### Locating the share of Ge replaced by Si that yields a desired density for Pt3Ge2 (Cmcm)

We determine the share of Ge replaced by Si at which Pt3Ge2 (Cmcm) attains a density of 14.778 g/cm³ to within 0.040 g/cm³, using MACE-MPA-0 in MACE. No setting other than 0, 25, 50, 75 and 100 % can be sampled.

The first run, at 100 %, gives 13.954 g/cm³. The first run used a setting at one end of the available range and gave a value below the target, so only settings on one side remain. The next run, at 50 %, gives 14.321 g/cm³. The change was in the right direction but too small. Moving further, to 25 %, yields 14.633 g/cm³. The last step went in the right direction but not far enough, so 0 % is next. It gives 14.772 g/cm³. The result is close enough to the target of 14.778 g/cm³, so no further runs are needed.